### Determination of the strain along [001] under uniaxial stress at which RuSnPb2O6 (I4/m) attains a prescribed transverse strain

The task is to find the strain along [001] under uniaxial stress at which the transverse strain of RuSnPb2O6 (I4/m) reaches 0.62 %, within 0.06 %. This is answered by calculations with MACE-MPA-0 in MACE 0.3.16. Runs are possible at -1.6, -0.8, +0.8 and +1.6 %, and at no intermediate or other setting.

Starting at +1.6 %, the calculation gives -0.55 %. With the value too low, the choice of the next setting follows from physics: a crystal that is stretched in one direction usually shrinks across it. The run at +0.8 % gives -0.28 %. The straight line through the two most recent results meets the target at roughly -1.87 %. At -1.6 %, the nearest setting available, the result is 0.60 %. The target is thus met within the tolerance, and the search concludes after three runs.